At which strain along [100] under uniaxial stress does the Fermi velocity of VWN2 (Imm2) reach 4.276 ×10⁵ m/s, within 0.020 ×10⁵ m/s? To answer this, we ran r2SCAN calculations in VASP. Runs exist for -3, -2, -1 and 0 % and for no other settings.

We start at 0 %, which gives 3.948 ×10⁵ m/s. At the end of the range, the first run gave a value that is too low. That leaves settings on one side only. Next is -1 %, which gives 4.049 ×10⁵ m/s.

From the last two runs, a linear estimate gives roughly -3.2 %. The next run is at -3 %, the nearest available, and gives 4.263 ×10⁵ m/s. It is within the tolerance, so the search is done after three runs.